Here is how I looked for the biaxial strain in the (001) plane that brings the band gap of CaCO3 (Pnma) to 5.520 eV, within 0.004 eV. All runs used r2SCAN in VASP. Keep in mind that the calculations can only be done at 0, +0.8, +1.6 and +2.4 %.

The run at 0 % came first, with 5.449 eV. After the first result came back too low at an end of the range, the search could only go one way. +0.8 % was next in line and returned 5.481 eV. Drawing a straight line through the last two results puts the target near +1.77 %, so I went to the closest setting, +1.6 %, and got 5.508 eV. Since the last step moved toward the target without reaching it, I continued to +2.4 % and got 5.529 eV. Neither of the adjacent settings +1.6 % and +2.4 % gets within the tolerance, although 5.520 eV lies between what they give. The best of them is +2.4 %, with 5.529 eV. By linear interpolation the target would be reached at about +2.06 %, which is not one of the available settings.

For reference, here are all of these runs in a table, in the order they were done.

```
strain (%)	band gap (eV)
0	5.449
0.8	5.481
1.6	5.508
2.4	5.529
```